Using CP2K with LDA, we search for the biaxial strain in the (001) plane giving KLaTi2O6 (I-42m) a band gap of 1.707 eV, within 0.008 eV. All crystal structures used here come from an earlier relaxation with PBE. The available settings are -0.8, 0, +0.8 and +1.6 %, and runs are limited to these.

Starting at 0 %, the calculation yields 1.763 eV.

The value is above the target. With only one point, the direction is unclear, so we try +0.8 % and get 1.708 eV. The target of 1.707 eV is thus met within the tolerance after two runs.